GaN (wurtzite): the pressure needed for a target band gap

At which pressure does the band gap of GaN (wurtzite) reach 1.894 eV, within 0.010 eV? PBEsol calculations in ABINIT answer this. Only the settings 0, 1.5, 3, 4.5 and 6 GPa can be computed.

The first run, at 4.5 GPa, gives 1.993 eV.

The value lies above the target. With one point the direction is unknown, so a second run follows at 3 GPa, giving 1.945 eV.

A straight line through the last two runs reaches the target at about 1.4 GPa. The nearest available setting, 1.5 GPa, gives 1.895 eV.

That result meets the target of 1.894 eV within the tolerance. The search stops after three runs.